Using Quantum ESPRESSO 7.5 and PBEsol, we sought the biaxial strain in the (001) plane at which the strain normal to the plane of ZrRu (CsCl type) comes to 0.871 %, with a tolerance of 0.200 %. Runs are available only at -2.4, -1.2, +1.2 and +2.4 %.

The first run, at +2.4 %, gives -1.484 %.

The value so far is too low. Since a crystal that is stretched in a plane usually gets thinner across it, the next setting is +1.2 %, which gives -0.787 %.

A linear estimate from the last two runs puts the target at about -1.7 %, so we run the closest setting, -1.2 %, and get 0.886 %.

The result is within tolerance, which ends the search after three runs.